The search runs over 9 crystals of space group R3m that contain sulfur. The target formation energy is -0.5056 eV/atom, within 0.0200 eV/atom. One candidate at a time gets an LDA calculation in VASP 6.6.1. From earlier calculations, we already know the volume per atom of each candidate. Here they are.

```
candidate,volume per atom (Å³)
Bi2Sb2Te2Se3S,27.634
Al4Cd2Se7S,21.672
PdPtS2,16.684
CdHgSeS,26.061
BeCd3Hg3S7,22.916
MgZn4HgS6,20.119
Sb2TeSeS,26.204
GaAgSO,13.664
In2SeS,26.432
```

For crystals of space group R3m that contain sulfur, a larger volume per atom mostly goes with a higher formation energy. That is what earlier results show. So it guides which candidate we pick.

First up is Al4Cd2Se7S, which gives -0.8191 eV/atom.

Below target. We go to Bi2Sb2Te2Se3S, with its larger volume per atom of 27.634 Å³, and get -0.2380 eV/atom.

Draw a straight line through the last two results. It puts the target at a volume per atom of about 24.888 Å³. Of the crystals left, CdHgSeS comes nearest, at 26.061 Å³. It gives -0.3944 eV/atom.

Too high. We move to BeCd3Hg3S7, whose volume per atom is smaller at 22.916 Å³. That gives -0.4942 eV/atom.

That result falls inside the tolerance. The search ends here with this crystal, after four runs.